### Tuning the density of WMoS4 (P-6m2) by strain along [0001] under uniaxial stress

The question addressed is which strain along [0001] under uniaxial stress brings the density of WMoS4 (P-6m2) to 6.223 g/cm³, within 0.004 g/cm³. Answers are obtained from r2SCAN+D3(BJ) calculations carried out in GPAW. Within this study, a crystal can be evaluated at 0, +0.5, +1 and +1.5 % only.

The initial setting is 0 %. This gives 6.311 g/cm³. The result up to this point is too high. Given that stretching a crystal usually lowers its density, the setting +1 % is examined next. It gives 6.253 g/cm³.

Drawing a straight line through the two most recent points, one expects the target at roughly +1.52 %. The run at +1.5 %, the nearest available setting, gives 6.223 g/cm³. This value satisfies the tolerance, and the search therefore ends.